This search covers 12 point defects in crystals that contain boron. The goal is a substitution energy of 8.2 eV within 0.2 eV, and candidates are calculated one after another using r2SCAN+rVV10 in the unnamed code.

The changes in volume per atom of the candidates, known from earlier calculations, are as follows:

```json
[
  {"candidate": "CuBSe2", "crystal structure": "I-42d", "defect": "I-doped, cell of 32 atoms", "change in volume (%)": 2.3},
  {"candidate": "VB2", "crystal structure": "P6/mmm", "defect": "Ti-doped, cell of 24 atoms", "change in volume (%)": 1.2},
  {"candidate": "Ni2B", "crystal structure": "I4/mcm", "defect": "N-doped, cell of 24 atoms", "change in volume (%)": 0.6},
  {"candidate": "YB4", "crystal structure": "P4/mbm", "defect": "Zr-doped, cell of 40 atoms", "change in volume (%)": -1.1},
  {"candidate": "GaBO3", "crystal structure": "R-3c", "defect": "Si-doped, cell of 40 atoms", "change in volume (%)": 3.4},
  {"candidate": "WB2", "crystal structure": "P6_3/mmc", "defect": "V-doped, cell of 48 atoms", "change in volume (%)": -0.6},
  {"candidate": "Fe2B", "crystal structure": "I4/mcm", "defect": "Al-doped, cell of 24 atoms", "change in volume (%)": 5.1},
  {"candidate": "BaGeB2O6", "crystal structure": "R-3", "defect": "N-doped, cell of 40 atoms", "change in volume (%)": 0.5},
  {"candidate": "AlInB2P4", "crystal structure": "Amm2", "defect": "Si-doped, cell of 32 atoms", "change in volume (%)": -0.8},
  {"candidate": "BN", "crystal structure": "P6_3/mmc", "defect": "Pb-doped, cell of 48 atoms", "change in volume (%)": 30.3},
  {"candidate": "MgB2", "crystal structure": "P6/mmm", "defect": "P-doped, cell of 72 atoms", "change in volume (%)": 1.4},
  {"candidate": "BaBBiS4", "crystal structure": "P-1", "defect": "Zn-doped, cell of 42 atoms", "change in volume (%)": 0.4}
]
```

In earlier results for point defects in crystals that contain boron, candidates with a larger change in volume per atom mostly showed a higher substitution energy. That trend guides the selection here. Run 1: Si-doped AlInB2P4, giving 1.5 eV. Since the value is too low, the next choice is Pb-doped BN, whose change in volume per atom of 30.3 % is larger. It yields 8.1 eV. This is close enough to the target, and the search among the candidates ends here after two runs.